# Adjusting share of Zn replaced by Hg to reach a chosen band gap for ZnS (wurtzite)

The question is at what share of Zn replaced by Hg the band gap of ZnS (wurtzite) reaches 2.2 eV, to within 0.2 eV. It is answered by calculations with HSE12s in VASP 6.6.1. These runs used structures relaxed previously with r2SCAN. Only 0, 25, 50, 75 and 100 % are on offer as run settings.

We begin at 25 %, which gives 2.5 eV. Too high so far. A second run at 75 % is needed to see which way to move. Result: 1.2 eV. Between 25 % and 75 % the value passes the target, so 50 % is tried next. Result: 1.7 eV. Search ends without a match. The target of 2.2 eV falls between the results for 25 % and 50 %, adjacent settings, and both miss by more than the tolerance. Best available: 25 %, giving 2.5 eV. Linear interpolation puts the target at roughly 34 %.